For Mg2SiGeO6 (R3), the biaxial strain in the (0001) plane giving a mean nearest-neighbour distance of 1.864 Å within 0.001 Å is searched for, using PBEsol as implemented in GPAW. The settings considered here are restricted to -0.5, 0, +0.5 and +1 %.

The search is begun at -0.5 %, where 1.854 Å is found. It is known that stretching a crystal usually moves its atoms apart. With the current value too low, the calculation was therefore repeated at 0 %, which yielded 1.859 Å. A linear estimate from the last two runs places the target near +0.50 %. The closest setting available is +0.5 %, and it yields 1.864 Å. This lies within the tolerance, and the search was concluded after three runs.